**Search among antimony-doped crystals for a given maximum gap near the Fermi level**

This search covers 10 antimony-doped crystals. The target maximum gap near the Fermi level is 0.9 eV, within 0.1 eV. Candidates are calculated one after the other with r2SCAN in the unnamed code.

The candidates and their distance to the site's neighbours, as known from earlier calculations, are as follows.

```
candidate,crystal structure,defect,mean distance to neighbours (Å)
GeSn3O8,C2/m,"Sb-doped, cell of 48 atoms",2.011
BeAg2SiS4,I-4,"Sb-doped, cell of 40 atoms",2.505
SnSiO4,I-4,"Sb-doped, cell of 30 atoms",1.954
BaZrO3,I4/mcm,"Sb-doped, cell of 30 atoms",2.133
Ga2Ag2Te3S,C2,"Sb-doped, cell of 32 atoms",2.690
CdSiP2,I-42d,"Sb-doped, cell of 32 atoms",2.572
MgPb5Se4S2,C2/m,"Sb-doped, cell of 48 atoms",2.930
Bi2S3,–,"Sb-doped, sheet, cell of 30 atoms",3.109
HfSn3S8,R-3m,"Sb-doped, cell of 48 atoms",2.873
CuInS2,I-42d,"Sb-doped, cell of 32 atoms",2.651
```

The choice uses a trend seen before in antimony-doped crystals. Crystals of this kind with a larger distance to the site's neighbours mostly have a smaller maximum gap near the Fermi level.

The first candidate, Sb-doped GeSn3O8, gives 1.5 eV.

The last result is too high, so the search moves to a larger distance to the site's neighbours. Sb-doped BaZrO3 (2.133 Å) gives 2.6 eV.

The result of Sb-doped BaZrO3 contradicts the rule of thumb. It lies further from the target. The distance to the site's neighbours is not the only factor. The search goes on. With the result above the target, we try Sb-doped MgPb5Se4S2, whose distance to the site's neighbours of 2.930 Å is larger. Its result is 1.0 eV.

The run for Sb-doped MgPb5Se4S2 gives 1.0 eV. The target is met. Total: three runs.